Calculations with PBE in GPAW 26.7.0 were used to find the strain along [110] under uniaxial stress at which the density of GaSb (zinc blende) came to 5.227 g/cm³, to within 0.004 g/cm³. Runs were available for 0, +1, +2 and +3 %, and only for these.

Starting at 0 %, the calculation returned 5.309 g/cm³. The result up to this point was too high, and stretching a crystal usually lowers its density. The search accordingly moved to +1 %, where the value was 5.282 g/cm³. The straight line through the last two points crossed the target at about +3.0 %. At +3 %, the nearest setting, the result was 5.227 g/cm³. This was within the tolerance, and the search ended after three runs.